**Tuning the volume per atom of Al3AsP2 (P3m1) by biaxial strain in the (0001) plane**

This section reports on a search for the biaxial strain in the (0001) plane at which Al3AsP2 (P3m1) attains a volume per atom of 20.18 Å³, with a tolerance of 0.05 Å³. All runs use PBEsol in VASP. The runs are restricted to -3.6, -2.4, -1.2 and 0 %, and no other settings are available.

The initial run was made at 0 % and produced 21.25 Å³. It is established that stretching a crystal usually gives it more volume. Given that the value so far is too high, the next setting to examine is −1.2 %, and its result is 20.89 Å³. On a straight-line estimate through the last two results, the target lies at about −3.6 %. The next run was therefore made at −3.6 %, the nearest possible setting, and gave 20.17 Å³. The search is therefore complete, having required three runs in total.